Search among crystals of space group P4mm for a given volume per atom

Among 11 crystals of space group P4mm, one with a volume per atom of 10.4 Å³, within 2.0 Å³, is to be found. Candidates are calculated one at a time with PBE in the unnamed plane-wave code.

The candidates, with their known mean atomic mass:

| candidate | mean atomic mass (u) |
|---|---|
| WSi2B2 | 52.33 |
| Cd3CuO | 83.36 |
| K3TaO3 | 49.46 |
| Ca3Si2N | 31.74 |
| Ca2Ta3O | 106.50 |
| Cs3KSb | 111.92 |
| Zn2CdO3 | 48.53 |
| CaScB2 | 26.66 |
| BeH2 | 3.68 |
| Bi3Te2S | 152.37 |
| BiTe3 | 147.94 |

Previous results for crystals of space group P4mm indicate that a higher mean atomic mass mostly comes with a larger volume per atom. Candidates were chosen with this in mind. Bi3Te2S is calculated first. Its volume per atom comes out as 44.7 Å³. To bring the result down, Cd3CuO is calculated next, with a lower mean atomic mass of 83.36 u. It gives 17.1 Å³. A straight line through the last two points meets the target at a mean atomic mass of about 66.61 u. WSi2B2 is taken as nearest, at 52.33 u, and gives 11.5 Å³. This crystal meets the target. The search was completed in three runs.